This section describes how I searched 11 crystals that contain titanium for a band gap of 4.23 eV (within 0.20 eV), computing the band gap for each candidate in turn with LDA in GPAW. Before these calculations, I relaxed all structures with PBEsol. The table below gives the known mean atomic mass for every candidate.

| candidate | structure | mean atomic mass (u) |
|---|---|---|
| Ba2TiNbO6 | P4/mmm | 51.14 |
| TiSiO4 | I4_1md | 23.32 |
| TiSe | Pnma | 63.42 |
| Ti3Co2PtSi2Ge | Amm2 | 65.04 |
| TiSi3O8 | P3m1 | 21.68 |
| Ba3HfTi2O9 | P-3m1 | 55.35 |
| ZrHfTiPdSi4 | Pm | 67.04 |
| Ti2VCN2 | Imm2 | 31.12 |
| TiGeO4 | F-43m | 30.75 |
| NaLaTi2O6 | P4/mmm | 35.36 |
| TiCl2 | fluorite | 39.59 |

Earlier results for crystals that contain titanium show that those with a higher mean atomic mass mostly have a smaller band gap. I used this to guide the choice of the next candidate.

1. The band gap of TiSe, the first candidate, is 0.00 eV.
2. Since the result falls short of the target, the next candidate has a lower mean atomic mass. I took TiSi3O8 (21.68 u) and obtained 4.10 eV.

This meets the target: TiSi3O8 has 4.10 eV, and I stopped after two runs.